This section looks for an ionisation energy of 5.984 eV, within 0.040 eV, among 9 films that contain selenium. We compute the ionisation energy of each candidate separately, with MS2 in VASP. These calculations start from structures relaxed beforehand with PBE.

For each candidate, the band gap is known from earlier work. The table collects these results.

| candidate | crystal structure | film | band gap (eV) |
|---|---|---|---|
| CdSe(110) | – | 13 Å, Se at the surface | 1.4 |
| Cd2TeSe(11-20) | P3m1 | 9.1 Å | 1.7 |
| Cd3Se2S(110) | – | 13 Å, S at the surface | 1.4 |
| Cd5Se2S3(11-20) | R3m | 6.4 Å | 1.9 |
| Mg3Se2S(11-20) | P3m1 | 8.3 Å | 3.4 |
| GeSnTeSe(11-20) | R3m | 4.2 Å | 1.1 |
| BiSeCl(010) | Pnma | 8.3 Å | 2.3 |
| Ge3TeSeS(010) | Cm | 10.0 Å | 0.8 |
| Cd3TeSe2(110) | – | 13 Å, Te at the surface | 1.1 |

Earlier results for films that contain selenium show that those with a larger band gap mostly have a higher ionisation energy. This guides the choice of candidate.

We start with Mg3Se2S(11-20). The calculated ionisation energy is 6.465 eV. This is too high. So a crystal with a smaller band gap is next: BiSeCl(010), with a band gap of 2.3 eV. It gives 6.113 eV. A linear estimate from the last two results points to a band gap near 1.9 eV. The closest remaining candidate is Cd5Se2S3(11-20) (1.9 eV). Its result is 5.956 eV. This is the crystal that was sought.